Target: a maximum zone-centre phonon frequency without LO shift of 394.79 cm⁻¹, within 10.00 cm⁻¹, among 10 crystals of space group Immm. Each candidate is calculated in turn with PET-OMat-S in UPET.

Below are the candidates with their mean nearest-neighbour distance, obtained in earlier calculations.

```json
[
  {"candidate": "Hf4TiSi5", "mean nearest-neighbour distance (Å)": 2.633},
  {"candidate": "ZrMo2N3", "mean nearest-neighbour distance (Å)": 2.140},
  {"candidate": "Li2NiO2", "mean nearest-neighbour distance (Å)": 1.944},
  {"candidate": "Sr2PdO3", "mean nearest-neighbour distance (Å)": 2.190},
  {"candidate": "CrGa4", "mean nearest-neighbour distance (Å)": 2.494},
  {"candidate": "Cu4AgCl5", "mean nearest-neighbour distance (Å)": 2.491},
  {"candidate": "AlRu3", "mean nearest-neighbour distance (Å)": 2.531},
  {"candidate": "BaY2PtO5", "mean nearest-neighbour distance (Å)": 2.232},
  {"candidate": "KNaCr2F8", "mean nearest-neighbour distance (Å)": 2.022},
  {"candidate": "NbWSi2", "mean nearest-neighbour distance (Å)": 2.544}
]
```

Among crystals of space group Immm, a larger mean nearest-neighbour distance has mostly gone with a lower maximum zone-centre phonon frequency without LO shift in earlier results, and the search uses this as a guide.

Starting with Hf4TiSi5 gives a maximum zone-centre phonon frequency without LO shift of 349.94 cm⁻¹.

With the result too low, the search moves to NbWSi2, whose mean nearest-neighbour distance is 2.544 Å, a smaller value. It yields 387.19 cm⁻¹.

That matches the target of 394.79 cm⁻¹, and the search ends after two runs.